### A screen of crystals that contain copper for a desired density

Calculations with PBE in Quantum ESPRESSO 7.5 are used to search 11 crystals that contain copper for one whose density comes to 5.85 g/cm³, allowing a deviation of 0.30 g/cm³, with one candidate calculated at a time.

Already known for each candidate is the mean atomic mass, which the following table lists.

| candidate | mean atomic mass (u) |
|---|---|
| InCu3O2 (R-3m) | 56 |
| ZrHfCu2Si4 (P4mm) | 64 |
| La2Cu2Ag (P4/mbm) | 103 |
| AlCu3Ag (R3m) | 65 |
| TaCoCuIr (Pmmm) | 124 |
| CdCu6Cl8 (Fm-3m) | 52 |
| Cs2CuPdF6 (Fm-3m) | 55 |
| CoCu6Pt (P-6m2) | 79 |
| Mn2CuAuAs2 (P-4m2) | 87 |
| CuBiCl4 (Cmmm) | 69 |
| KZrCuS3 (Cmcm) | 48 |

The choice of candidates is guided by earlier results for crystals that contain copper, in which the density is mostly higher where the mean atomic mass is higher.

The first candidate is KZrCuS3, and its density is calculated to be 3.65 g/cm³. The result lies below the target, so the next candidate should have a higher mean atomic mass. This is ZrHfCu2Si4, whose mean atomic mass is 64 u, and it yields 6.84 g/cm³. A linear estimate based on the last two results suggests a mean atomic mass of about 59 u. Of the remaining crystals, InCu3O2 (56 u) lies nearest to this, and its result is 5.69 g/cm³. It follows that this is the crystal being looked for, found after three runs.